**Refractive index at 589 nm with excitons among crystals that contain oxygen**

The target is a refractive index at 589 nm with excitons of 1.84, within 0.03, among 12 crystals that contain oxygen. Each candidate is calculated in turn with HSE06+BSE, using VASP 6.6.1. Structural relaxation preceded these calculations and was done with r2SCAN. Below, the candidates appear with their mean atomic mass, which is known in advance.

```
candidate   structure  mean atomic mass (u)
BaO         rock salt                  76.7
HfO2             Pnma                  70.2
ScVO4            Cmcm                  26.6
KAlO2        P4_12_12                  24.5
SiO2           rutile                  20.0
MgSO4            Cmcm                  20.1
SrTiO3            R-3                  36.7
Mg2GaIn3O8       R-3m                  42.2
SrMoO4         I4_1/a                  41.3
LaMg2TaO6        C2/m                  46.4
TiZnO3            R-3                  32.2
NbInO4           P2/c                  45.3
```

In earlier results for crystals that contain oxygen, crystals whose mean atomic mass is higher mostly had a higher refractive index at 589 nm with excitons. The search follows this rule within the family.

Starting with HfO2 gives 2.34.

Since the result exceeds the target, TiZnO3 follows, its mean atomic mass being lower at 32.2 u. The result is 2.42.

TiZnO3 does not follow the rule of thumb: its result lies further from the target. The mean atomic mass is only part of the picture. With the result too high, SiO2 is chosen for its lower mean atomic mass of 20.0 u. It returns 1.85.

Here the crystal that was looked for is found, and no further candidates are needed.